Which of 15 crystals of space group Fm-3m that contain oxygen has a density of states near the Fermi level of 0.45 states/eV per atom, within 0.02 states/eV per atom? The density of states near the Fermi level is calculated for one candidate at a time, with PBE in GPAW.

Earlier calculations give the mean nearest-neighbour distance for each candidate, as shown below.

```
candidate  mean nearest-neighbour distance (Å)
Ba2TiNbO6                                 2.21
Sr2RuSnO6                                 2.17
Ba2TiMoO6                                 2.19
Sr2TaSnO6                                 2.21
BaSrNb2O6                                 2.21
Ba2CoMoO6                                 2.15
MgIrPb2O6                                 2.12
La2TiCoO6                                 2.11
La2CoSnO6                                 2.17
Ba2FeMoO6                                 2.16
La2CrFeO6                                 2.11
Sr2MnCoO6                                 2.08
Ba2MgIrO6                                 2.16
ZrNbPb2O6                                 2.21
La2MnFeO6                                 2.09
```

The choice is guided by earlier results for crystals of space group Fm-3m that contain oxygen, which show that those with a larger mean nearest-neighbour distance mostly have a lower density of states near the Fermi level.

We begin with MgIrPb2O6, which gives 0.58 states/eV per atom. The value is above the target, which points to a larger mean nearest-neighbour distance. Accordingly, Ba2FeMoO6 (mean nearest-neighbour distance 2.16 Å) is calculated and gives 0.20 states/eV per atom. This is too low, so a crystal with a smaller mean nearest-neighbour distance is chosen next: Ba2CoMoO6, with a mean nearest-neighbour distance of 2.15 Å. It gives 0.46 states/eV per atom. The result falls within the tolerance, and the search among the crystals stops here after three runs.